## Matching a target ionisation energy within a set of films that contain arsenic

We want to find which of 11 films that contain arsenic has an ionisation energy of 4.4 eV, within 0.1 eV. We calculate the ionisation energy for one candidate at a time with PBE in Quantum ESPRESSO 7.5. From earlier calculations, I already know the band gap of every candidate:

| candidate | crystal structure | film | band gap (eV) |
|---|---|---|---|
| Ga2In3Sb4As(11-20) | R3m | 9.0 Å | 0.746 |
| Al3Ga3Bi2SbAs3(010) | Cm | 12.8 Å | 0.541 |
| Al4GaAs5(11-20) | R3m | 8.1 Å | 1.131 |
| In2AsP(11-20) | R3m | 6.4 Å | 0.634 |
| Al2GaAs2P(010) | Imm2 | 12.0 Å | 1.138 |
| B7As2P5(110) | – | 11 Å, As at the surface | 0.346 |
| In6BiSb3As2(11-20) | – | 7 Å, As at the surface | 0.376 |
| Al2GaAsN2(100) | P2_1 | 5.2 Å | 1.528 |
| Al3In3Sb2AsP3(10-10) | P31m | 12.6 Å | 0.672 |
| Al2Ga3As5(11-20) | R3m | 4.1 Å | 1.728 |
| Al2GaIn2As5(11-20) | R3m | 8.4 Å | 1.168 |

Earlier results for films that contain arsenic show that those with a larger band gap mostly have a higher ionisation energy. I use this to guide the choice.

We begin the search with Ga2In3Sb4As(11-20). Its ionisation energy comes out as 4.6 eV. Since the last value is too high, the next candidate is Al3Ga3Bi2SbAs3(010), with a smaller band gap of 0.541 eV. We obtain 4.4 eV. The result falls within the tolerance, so this is the crystal the search is after.